Finding the right biaxial strain in the (0001) plane for the mean nearest-neighbour distance of Zr2NbO6 (P-3m1)

In this part we want to find the biaxial strain in the (0001) plane at which the mean nearest-neighbour distance of Zr2NbO6 (P-3m1) reaches 2.1662 Å, within 0.0010 Å. To answer this we ran calculations with PBE in GPAW. Only the settings 0, +1, +2 and +3 % were possible for the runs.

At 0 %, the result is 2.1773 Å.

The value from the first run, at the extreme setting, was too high. With only one direction left to go, we moved on to +2 %. This run gave 2.1659 Å.

That is within the tolerance, so the search stops here.

Between the runs we made, exactly 2.1662 Å should be reached near +1.95 %.